Finding a crystal with a given band gap among crystals of space group Cc

Here is a search problem. Which of these 8 crystals of space group Cc has a band gap of 1.637 eV to within 0.100 eV? We answer it with GPAW with local orbitals at the PBE level, one candidate after another. For every candidate the mean atomic mass is already known. Here it is:

| candidate | mean atomic mass (u) |
|---|---|
| AgHgAsS3 | 80 |
| NaHgAsS3 | 66 |
| BaPI | 98 |
| SiGeN2O | 29 |
| In4AsP3 | 78 |
| AlAgSeS | 61 |
| InHgAsS3 | 81 |
| SnSiO4 | 35 |

To choose the next candidate, we use a trend from earlier results for crystals of space group Cc: where the mean atomic mass is higher, the band gap is mostly smaller.

The first candidate is BaPI. Its band gap comes out as 0.198 eV. Being below the target, the result points to a lower mean atomic mass. For NaHgAsS3 (mean atomic mass 66 u), the calculation gave 1.701 eV. This crystal fits the target, and the search is done.